Target: formation energy of -1.71 eV/atom (tolerance 0.10 eV/atom). Candidates: 14 crystals that contain strontium. Method: AM05, SIESTA 5.4.2, one candidate per run. The candidates and their known mean atomic mass:

| candidate | mean atomic mass (u) |
|---|---|
| Sr2ZrSnO6 (P4/mmm) | 48 |
| SrTiO3 (R3m) | 37 |
| Sr2ZrTiO6 (P4/mmm) | 41 |
| SrCaMg4Sb4 (C2/m) | 71 |
| SrTiN2 (P4/nmm) | 41 |
| SrCuO2 (P4/mmm) | 46 |
| SrTl2PbI6 (C2/m) | 146 |
| SrCaCd4Sb4 (C2/m) | 106 |
| Sr2TiSnO6 (P4/mmm) | 44 |
| BaSrNiMoO6 (F-43m) | 48 |
| Sr2SeSO2 (R3m) | 53 |
| SrCu4TeC (R3m) | 69 |
| SrAg4TeC (R3m) | 94 |
| BaSrSn2Se6 (Imm2) | 94 |

Earlier results for crystals that contain strontium show that those with a higher mean atomic mass mostly have a higher formation energy. This guides the choice of candidates. Candidate 1: SrTl2PbI6, result -1.25 eV/atom. Above target. A candidate with a lower mean atomic mass is taken: SrCaCd4Sb4, mean atomic mass = 106 u, giving -0.45 eV/atom. SrCaCd4Sb4 does not follow the rule of thumb: its result lies further from the target. Mean atomic mass alone does not determine the outcome. Since the value is above the target, SrCaMg4Sb4 is chosen for its lower mean atomic mass (71 u). Result: -0.72 eV/atom. The result exceeds the target. The next choice, Sr2TiSnO6, has a lower mean atomic mass of 44 u and gives -2.75 eV/atom. Fitting a straight line to the last two points gives a mean atomic mass of about 58 u. Sr2SeSO2, at 53 u, is the nearest match left. It yields -1.77 eV/atom. The crystal sought has been found, after five runs.